This search looked among 12 crystals that contain strontium for one with a formation energy of −3.02 eV/atom, within 0.10 eV/atom, calculating one candidate after another with SevenNet-0 in SevenNet 0.13.0. Each candidate's volume per atom, known from previous calculations, is shown in the table below.

```
candidate,structure,volume per atom (Å³)
SrPbTe2,R-3m,36.93
Sr3Sc2ZrO9,P-3m1,14.38
SrDyMgSbO6,F-43m,14.40
BaSrSnO4,Cmc2_1,16.30
Sr2ScBiO6,P4/mmm,14.73
RbSrAu10,P6/mmm,22.59
Ba3SrMg2P3Cl3,Cm,31.79
Sr2ZrNbO6,P4/mmm,14.26
Sr3MgHF7,Amm2,15.12
SrHfTiPbO6,I-4,13.20
Sr4Ti3O10,I4/mmm,12.97
SrCuPt,Imma,19.53
```

Previous results for crystals that contain strontium indicated that the formation energy mostly rose with the volume per atom, those with a larger volume per atom having a higher formation energy. The search followed this.

For SrDyMgSbO6, the first candidate, the formation energy came out as −2.31 eV/atom. The result was too high. Next came Sr4Ti3O10, with a smaller volume per atom of 12.97 Å³, which gave −3.15 eV/atom. The value was below the target. A larger volume per atom was needed, and Sr2ZrNbO6, at 14.26 Å³, gave −2.99 eV/atom. This crystal met the target within the tolerance, so the search ended here.